Screening of crystals of space group P-3m1 for a given minimum direct gap

We looked for a minimum direct gap of 2.65 eV, within 0.20 eV, among 12 crystals of space group P-3m1. One candidate at a time was calculated with r2SCAN+rVV10 in the unnamed code.

The table below lists the volume per atom of each candidate, taken from earlier calculations.

```
candidate,volume per atom (Å³)
K2PtC2,23.2
HgSnPb4Se6,27.5
Sc2Ge2O5,12.8
MgH2O2,7.8
Sc2CCl2,18.0
NiO2,9.6
Pt2SnS6,20.1
Hf2TiSe6,24.2
Hf3SnPb2O9,14.0
AlInCu2O4,11.6
HfTl4SnF12,16.4
Sr3Nb2ZnO9,12.8
```

The search is guided by a trend seen in earlier results for crystals of space group P-3m1. In these, a larger volume per atom is mostly accompanied by a smaller minimum direct gap. The first candidate was MgH2O2, with a minimum direct gap of 5.25 eV. Since the value was above the target, we chose a crystal with a larger volume per atom. The choice was Sc2CCl2, at 18.0 Å³, which gave 1.41 eV. From the last two results, a linear estimate puts the target at a volume per atom of roughly 14.7 Å³. Among those left, Hf3SnPb2O9 is nearest with 14.0 Å³. It yielded 2.54 eV. It is therefore the crystal that was looked for. The search required three runs.